Calculations with PET-OMAD-S in UPET are used to search 10 crystals of space group P6_3/mmc that contain phosphorus for one with an elastic constant C33 of 95.18 GPa, within 3.00 GPa. Only one candidate is calculated at a time.

Earlier calculations provide the mean nearest-neighbour distance for every candidate, as given in the following table.

```
candidate,mean nearest-neighbour distance (Å)
CaGa2P2,2.51
SrGa2P2,2.55
KZnP,2.70
SrLiP,2.74
SrAl2P2,2.55
Li3P,2.46
Na3P,2.87
Li2CuP,2.42
SrCuP,2.61
K3P,3.26
```

For crystals of space group P6_3/mmc that contain phosphorus, earlier results indicate that the elastic constant C33 is mostly lower where the mean nearest-neighbour distance is larger. This trend is used in choosing the next candidate.

CaGa2P2 is calculated first. The result is 117.03 GPa.

As the result is too high, KZnP is taken next, its mean nearest-neighbour distance of 2.70 Å being larger. The calculation gives 42.47 GPa.

The value lies below the target. A candidate with a smaller mean nearest-neighbour distance is therefore needed, and SrGa2P2, with 2.55 Å, is calculated, giving 121.85 GPa.

If the last two results are joined by a straight line, the target corresponds to a mean nearest-neighbour distance of roughly 2.60 Å. Among those not yet calculated, SrCuP (2.61 Å) is nearest, and the result is 96.38 GPa.

The crystal sought has thus been found, after four runs.